Question: which of 9 crystals of space group R-3m that contain oxygen reaches an elastic constant C12 of 119 GPa, to within 2 GPa? Candidates are run one after another with PET-OMat-S in UPET 0.3.1.

The table below lists the mean nearest-neighbour distance of each candidate, as found in earlier calculations.

| candidate | mean nearest-neighbour distance (Å) |
|---|---|
| CaPt4O8 | 2.1032 |
| Li4Cr3NiO8 | 2.0465 |
| PtGeO2 | 2.0638 |
| Li2TaCo3O8 | 1.9330 |
| Sr3Tc2O8 | 1.9764 |
| AlCuO2 | 1.8912 |
| Mg2ZnCdO4 | 2.1773 |
| Li3Fe3PtO8 | 2.0789 |
| Co2Ni3O5 | 2.1223 |

In earlier results for crystals of space group R-3m that contain oxygen, the ones with a larger mean nearest-neighbour distance have mostly had a higher elastic constant C12 too. We use this to pick the next candidate. The first candidate is Li4Cr3NiO8, with an elastic constant C12 of 88 GPa. That is too low, so next comes a crystal with a larger mean nearest-neighbour distance: Li3Fe3PtO8, at 2.0789 Å. It gives 80 GPa. The rule of thumb fails for Li3Fe3PtO8, whose result is further from the target. So the mean nearest-neighbour distance alone isn't enough, and the search continues. Since that is too low, we pick Co2Ni3O5, whose mean nearest-neighbour distance is larger at 2.1223 Å. Its result is 120 GPa. This is the crystal the search was after, found after three runs.